Out of 12 crystals of space group R-3m we seek one whose effective electron mass is 0.490 mₑ to within 0.010 mₑ, computing the effective electron mass for one candidate at a time with LDA in Quantum ESPRESSO. For each candidate, the table lists the minimum direct gap obtained in earlier calculations.

| candidate | minimum direct gap (eV) |
|---|---|
| YSc2InN4 | 1.4 |
| LiAlO2 | 6.9 |
| Ge5SnN8 | 1.5 |
| NaInS2 | 1.9 |
| AgBiF4 | 2.2 |
| Na2CdSe2O6 | 4.0 |
| RbLaO2 | 3.2 |
| NaInSe2 | 1.2 |
| GaInN2 | 0.6 |
| GaAlN2 | 2.8 |
| NaInO2 | 2.2 |
| Li5Br2Cl3 | 5.2 |

A guide for the search comes from earlier results for crystals of space group R-3m. Within this group, a larger minimum direct gap mostly goes with a larger effective electron mass.

Starting with NaInS2, the calculated effective electron mass is 0.386 mₑ. The result lies below the target, which points to a larger minimum direct gap. The next candidate is GaAlN2, with 2.8 eV, and it gives 0.324 mₑ. GaAlN2 takes the value further from the target, not closer, which shows that the minimum direct gap is only part of the picture. The search carries on. Since the value is too low, the next crystal should have a larger minimum direct gap. The choice is Li5Br2Cl3, at 5.2 eV, and it yields 0.486 mₑ. This value satisfies the tolerance, and the search among the crystals stops with this one.